Calculations with PBEsol in the unnamed plane-wave code were used to establish at which strain along [0001] under uniaxial stress the transverse strain of AlGa2In3N6 (P31m) comes to 0.4 %, with a tolerance of 0.1 %. Of all conceivable settings, runs are possible only at -3, -1.5, +1.5 and +3 %.

The first run, at +1.5 %, gave -0.4 %. It is known that a crystal that is stretched in one direction usually shrinks across it. Because the current value is too low, -1.5 % was chosen next, and it yielded 0.4 %. The required value of 0.4 % is reproduced within the tolerance. No further settings were tried.